### Finding the pressure that gives Ba3Ti2SnO9 (P4/mmm) a target minimum direct gap

The aim of this search is to find the pressure at which the minimum direct gap of Ba3Ti2SnO9 (P4/mmm) reaches 2.12 eV, within 0.01 eV. Each run is a revTPSS calculation in VASP. The calculations start from structures that were relaxed earlier with PBE. Only the settings 0, 4, 8 and 16 GPa can be computed.

A first run is made at 0 GPa. It gives 2.02 eV.

With the first run at the edge of the available settings already too low, the search can only continue in one direction. It proceeds to 8 GPa, where the result is 2.08 eV.

From the last two runs, a linear estimate puts the target at about 13.3 GPa. The run is made at 16 GPa, the nearest available setting, and gives 2.12 eV.

This value matches 2.12 eV within the tolerance, which ends the search.